Among 10 crystals of four elements, we look for one with a minimum direct gap of 0.46 eV, within 0.03 eV. Each candidate is calculated in turn with rev-vdW-DF2 in Quantum ESPRESSO 7.5. Before these calculations, the crystal structures had been relaxed with PBE+D3(BJ).

Each candidate's mean atomic mass is already available, as listed here.

| candidate | mean atomic mass (u) |
|---|---|
| W2Mo2Se7S (P3m1) | 95.37 |
| Ga7InSe4S4 (Cm) | 65.44 |
| Bi2Sb2Te3S3 (R3m) | 114.05 |
| ZrSn4Se2S8 (P3m1) | 65.37 |
| W2Mo2SeS7 (Cm) | 71.91 |
| ScBi2SbTe6 (R3m) | 135.03 |
| ScSb3Te2Se4 (R3m) | 98.13 |
| WMoSe2S2 (R3m) | 83.64 |
| ScVAs2Br2 (Pm) | 67.59 |
| ScBi2SbSe6 (R3m) | 105.85 |

For crystals of four elements, previous calculations show a trend: as the mean atomic mass rises, the minimum direct gap mostly falls. A higher mean atomic mass therefore suggests a smaller minimum direct gap.

1. First comes WMoSe2S2, whose minimum direct gap is 1.51 eV.
2. The last value is too high. A higher mean atomic mass points to ScBi2SbTe6, at 135.03 u, which gives 0.45 eV.

This result lies within the tolerance, which identifies the crystal being searched for.